## Finding the thickness of a hydrogen-capped film with (110) faces at which SiC (zinc blende) reaches a target minimum direct gap

At what thickness of a hydrogen-capped film with (110) faces is the minimum direct gap of SiC (zinc blende) 2.082 eV, to within 0.030 eV? We find out with PBEsol+D3(BJ) calculations in Quantum ESPRESSO. These calculations use structures relaxed earlier with PBE. Runs are possible only at 6.2, 7.7, 9.3 and 10.8 Å.

We start at 9.3 Å and get 1.919 eV. The result falls short of the target. With one run the direction is unknown, so the next run uses 10.8 Å, which gives 1.798 eV. The result moves further from the target, so we switch to the other side and run at 7.7 Å. It yields 2.084 eV. With this result inside the tolerance, the search ends. It takes three runs in all.